Target band gap for CdS (P6_3mc): search over pressure

The pressure is sought at which CdS (P6_3mc) has a band gap of 1.095 eV, to within 0.008 eV. The band gap is calculated with AM05 using VASP 6.6.1. The crystal structures had been relaxed beforehand with PBE. Calculations are available only at the following settings: 0, 1.5, 3 and 4.5 GPa.

The first run, at 0 GPa, gives 1.041 eV. The first run used the extreme setting at one end of the available range, and its value was already too low. Only settings on one side of it could therefore raise the value, and the next run used 1.5 GPa, which gave 1.099 eV. The deviation from the target is within the tolerance. The search therefore ends.